# Tuning the volume per atom of Co (fcc) by share of Co replaced by Cu

At which share of Co replaced by Cu does Co (fcc) have a volume per atom of 10.961 Å³? Tolerance 0.050 Å³. Runs use PBE in GPAW 26.7.0. The available settings are 0, 25, 50, 75 and 100 %. Nothing in between can be run.

Run 1, at 100 %, gives 12.025 Å³. The first run used the setting at one end of the range. Its value was too high. Only settings on one side are left, so 75 % is next. It gives 11.809 Å³. Closer, still short. Further to 50 %. Result: 11.557 Å³. Still short of target. Pushed on to 0 %. Result is 10.963 Å³. Target met. 0 % gives 10.963 Å³. Total: four runs.

The runs above, listed in order:

```
share replaced (%)  volume per atom (Å³)
100                               12.025
75                                11.809
50                                11.557
0                                 10.963
```